We want to find the biaxial strain in the (0001) plane at which GePbB2O6 (R-3) attains a strain normal to the plane of 4.1 %, to within 0.4 %. This is done with a series of calculations using SevenNet-0 in SevenNet 0.13.0. For this question we are restricted to runs at -3, -1.5, +1.5 and +3 %.

A first calculation at −1.5 % returns 2.2 %.

The result up to this point is too low. It is known that a crystal that is stretched in a plane usually gets thinner across it, so the setting has to be shifted accordingly, and with −3 % the calculation gives 4.2 %.

With this result inside the tolerance, the search stops, having taken two runs in total.